The task was to determine at which biaxial strain in the (0001) plane Zn2CdHgS4 (P3m1) has a band gap of 1.074 eV to within 0.006 eV. I answered it with r2SCAN runs in GPAW. The available settings are limited to -2, -1, 0, +1 and +2 %, and I have no runs at any other value.

I started at -1 % and obtained 1.120 eV. The value is above the target. To find the direction, I tried +1 %, which gave 1.176 eV. The linear estimate from the two latest runs is -2.6 %. Taking the nearest setting, -2 %, I obtained 1.073 eV. The result lies within the tolerance of the target, so no further runs are needed.